## Step by step: reaching a chosen lattice parameter a in SiSn (P-6m2) by changing the share of Sn replaced by Pb

We want to find the share of Sn replaced by Pb at which SiSn (P-6m2) has a lattice parameter a of 4.287 Å, allowing 0.002 Å either way. Each run is a calculation with PET-MAD-S 1.6 in UPET 0.3.1. Runs are available at 0, 5.56, 12.5 and 25 % and at no other settings.

To begin, we try 12.5 %. The result is 4.268 Å. This falls short of the target. To find out which way to move, we make a second run at 0 %, which gives 4.252 Å. Drawing a straight line through the last two results, we expect the target near 27.3 %. We run at 25 %, the closest setting we can use, and get 4.286 Å. We are now close enough to the target of 4.287 Å, and the search is complete after three runs.